For SiO2 (P6_222), I'm looking for the pressure that gives a volume per atom of 13.82 Å³ ± 0.03 Å³, using CHGNet 0.3.0 in the chgnet package. The settings we could run are 0, 2, 4 and 6 GPa. Nothing in between was computed.

Starting at 0 GPa gives 14.06 Å³. The value so far is too high. Since pressure lowers the volume per atom, the next run goes to 4 GPa, which gives 13.62 Å³. A linear estimate gives about 2.2 GPa. The closest available setting is 2 GPa, with 13.84 Å³. Close enough to the target of 13.82 Å³. Done after three runs.